This search determines the biaxial strain in the (0001) plane that brings the strain normal to the plane of HgPbO3 (R32) to 2.54 % (tolerance 0.20 %). Each run is an r2SCAN calculation in VASP. Runs are available only at -2, -1, +1 and +2 %.

We begin at -1 % and obtain 1.27 %. The last result is too low. Given that a crystal that is stretched in a plane usually gets thinner across it, the search continues with -2 %. The result there is 2.63 %. This is within the tolerance, and the search ends.